## Finding the biaxial strain in the (100) plane that gives BaTiO3 (P4mm) the wanted volume per atom

Our question is this: which biaxial strain in the (100) plane brings the volume per atom of BaTiO3 (P4mm) to 13.097 Å³, to within 0.030 Å³? To find out, we run calculations with PET-MAD-S 1.6 in UPET. One practical point before we go on: calculations can be done only at -1.5, -0.75, 0, +0.75 and +1.5 %.

The first run, at -0.75 %, gives 12.820 Å³. The value so far is too low. Since stretching a crystal usually gives it more volume, the next run uses +0.75 %, and it gives 13.079 Å³. This result is within the tolerance, and we are done after two runs.